We search for the share of Lu replaced by Sc that brings the band gap of Lu3TaO7 (C222_1) to 3.349 eV. The tolerance is 0.005 eV. All runs use PBEsol in VASP. The settings available for runs are 0, 33.3, 66.7, 83.3 and 100 %, and no others.

First run: at 100 %, the value is 3.378 eV. The first run at an extreme setting gave a value that was too high. This leaves settings on one side only. We therefore try 83.3 %. The result is 3.363 eV.

Drawing a straight line through the last two results gives about 68 %. The nearest setting we can use is 66.7 %. There the value is 3.350 eV. This result meets the target. The search stops after three runs.

Here are the runs described above, listed in the order made.

```
share replaced (%)  band gap (eV)
100                         3.378
83.3                        3.363
66.7                        3.350
```